Target: a volume per atom of 15.595 Å³ for TiTaW2Mo4 (R-3m), within 0.010 Å³. The setting to vary is the biaxial strain in the (0001) plane. All runs use PBEsol in VASP. The search is limited to -1, -0.5, 0, +0.5 and +1 %. Runs cannot be made at any other setting.

At +1 %, the first calculation gives 15.781 Å³. The value so far is too high. It is known that stretching a crystal usually gives it more volume. The next setting is therefore 0 %. It gives 15.627 Å³. The target is still ahead in the same direction. The next setting is −1 %. It yields 15.494 Å³. The runs at −1 % and 0 % lie on either side of the target. The setting −0.5 % lies between them. There the value is 15.558 Å³. The target, 15.595 Å³, sits between two neighbouring settings. These are −0.5 % and 0 %. Each result is outside the tolerance. 0 % gives the nearer value, 15.627 Å³. Interpolating between them gives roughly −0.23 %.

The following table gathers every run from the text. Each appears in the order it was made.

```
strain (%)  volume per atom (Å³)
1                         15.781
0                         15.627
−1                        15.494
−0.5                      15.558
```